## Locating a target minimum direct gap for Ru2Ge3 (P-4c2) by scanning the biaxial strain in the (001) plane

We determine the biaxial strain in the (001) plane at which the minimum direct gap of Ru2Ge3 (P-4c2) reaches 0.388 eV within 0.008 eV, using mBJ calculations in VASP. Geometry relaxation had been carried out with r2SCAN before these calculations. We considered exclusively the values -0.75, 0, +0.75 and +1.5 %.

Initially, at 0 %, the value is 0.330 eV. Below target after one run, the search continues at +1.5 %, with a result of 0.227 eV. The linear estimate from the last two runs is about -0.84 %. At -0.75 %, nearest to it, the result is 0.386 eV. The result agrees with the target of 0.388 eV within the tolerance, and the search is complete.